The aim is to find the biaxial strain in its plane at which the work function of Hf2VSe6 (single layer) reaches 5.546 eV, within 0.010 eV. Calculations with WC in GPAW are used to answer this. The atomic positions and cell shapes were optimized in advance with another method, PBEsol. Calculations are available only at the settings -2.4, -1.2, 0 and +2.4 %.

The first run, at 0 %, gives 5.415 eV. The first result falls short of the target. To learn which way the value changes, a second run is made at +2.4 %, and it yields 5.548 eV. This is close enough to the target of 5.546 eV, and the search stops. Exactly 5.546 eV would correspond, by interpolation between the runs, to about +2.36 %.